## Biaxial strain in the (0001) plane needed for a chosen maximum zone-centre phonon frequency without LO shift in Al2CS (R3m)

Target: a maximum zone-centre phonon frequency without LO shift of 717.0 cm⁻¹ for Al2CS (R3m), within 0.6 cm⁻¹. Setting: biaxial strain in the (0001) plane. Method: PBE in VASP. Runs can be done only at -3, -2, -1 and 0 %, and at no other settings.

First up is −1 %, giving 719.6 cm⁻¹. Since the result is above the target and one run cannot show the way, the next run is at −2 %. It comes out at 723.3 cm⁻¹. The last two runs, joined by a straight line, suggest about −0.3 %. At 0 %, the nearest setting on offer, the result is 716.6 cm⁻¹. This result is within tolerance, and the search is done.